At which strain along [001] under uniaxial stress does FeNi (P4/mmm) have a density of 8.391 g/cm³? A deviation of up to 0.004 g/cm³ is accepted. The search uses PBE calculations run in VASP. Only the settings -1.5, -0.75, 0, +0.75 and +1.5 % are available for runs.

At 0 %, the first run gives 8.410 g/cm³. The current value is too high. It is known that stretching a crystal usually lowers its density. The next setting is chosen on that basis. The run uses +1.5 %. It gives 8.366 g/cm³.

A straight line through the last two runs reaches the target at about +0.65 %. The nearest available setting is +0.75 %. It gives 8.388 g/cm³. The condition is fulfilled. No further runs are needed.